How the mean nearest-neighbour distance of Zn2Al3 (C2/m) responds to biaxial strain in the (100) plane

At which biaxial strain in the (100) plane does Zn2Al3 (C2/m) have a mean nearest-neighbour distance of 2.753 Å, to within 0.003 Å? We address this with MACE-MPA-0 calculations in MACE 0.3.16. Runs were possible only at the settings -1, 0, +1 and +2 %.

A first calculation at 0 % returns 2.777 Å. This is too high. One run does not show which direction to go, so a second run is made at +1 %. It gives 2.754 Å. The result is within the tolerance. No further runs are needed.